### Strain along [001] under uniaxial stress as a control parameter for the uniaxial stress of Na5LiSe6 (P-62m)

The question is at which strain along [001] under uniaxial stress the uniaxial stress of Na5LiSe6 (P-62m) reaches 0.33 GPa, within 0.06 GPa. We answer it with PBEsol calculations in GPAW 26.7.0. Keep in mind that calculations are possible at -1.6, -0.8, +0.8 and +1.6 % and at no other settings.

The starting point is +1.6 %, with a result of 0.59 GPa. Known from physics: more stretching needs more tensile stress. With the current value too high, the search moves to +0.8 % and obtains 0.29 GPa.

The target is reached within the tolerance after two runs, and the search is complete. Between the runs, an interpolation puts the exact target of 0.33 GPa near +0.907 %.